## Tuning the in-plane stress of AlGa3Sb3As (P3m1) by biaxial strain in the (10-10) plane

Calculations with PBE in VASP are used to find the biaxial strain in the (10-10) plane at which the in-plane stress of AlGa3Sb3As (P3m1) comes to 1.944 GPa, to within 0.200 GPa. Calculations are available only at -2, -1, +1 and +2 %.

Starting at −2 %, the calculation gives −2.237 GPa. More stretching needs more tensile stress, as is known. As the value so far is too low, the search continues with +1 %, which produces 1.021 GPa. The last two results, joined by a straight line, point to about +1.8 %. The nearest available setting is used, at +2 %, and gives 1.976 GPa. With this result inside the tolerance, the search is complete after three runs.